### Search for the share of Sn replaced by Ge that yields a target volume per atom in Si3Sn (Fmm2)

For Si3Sn (Fmm2), the share of Sn replaced by Ge yielding a volume per atom of 21.95 Å³ to within 0.10 Å³ is sought. PET-MAD-S 1.6 calculations with UPET are used for this purpose. Calculations were restricted to 0, 33.3, 66.7 and 100 %.

A value of 24.76 Å³ results from the initial calculation at 0 %. The value from the first run at an extreme setting was found to be too high, which left settings on one side only. 33.3 % was taken next and gave 23.78 Å³. Linear estimation based on the last two runs gives a setting of about 95 %. The run at 100 %, the closest available, results in 21.92 Å³. The result falls within the tolerance, and the search was terminated at this point.

All runs described above are listed in the table below in the order in which they were performed.

| share replaced (%) | volume per atom (Å³) |
|---|---|
| 0 | 24.76 |
| 33.3 | 23.78 |
| 100 | 21.92 |